Question: which pressure gives Al2PN (P3m1) a density of 2.82 g/cm³, within 0.01 g/cm³? It is answered by runs with PET-OMAD-S in UPET. Results can be obtained for 0, 1.5, 3, 4.5 and 6 GPa, and for no other settings.

The first run, at 0 GPa, gives 2.75 g/cm³. Here the value is too low. It is known that pressure raises the density, so 3 GPa is chosen next. The run gives 2.82 g/cm³. Here the result meets the target of 2.82 g/cm³ within the tolerance, and the search is finished.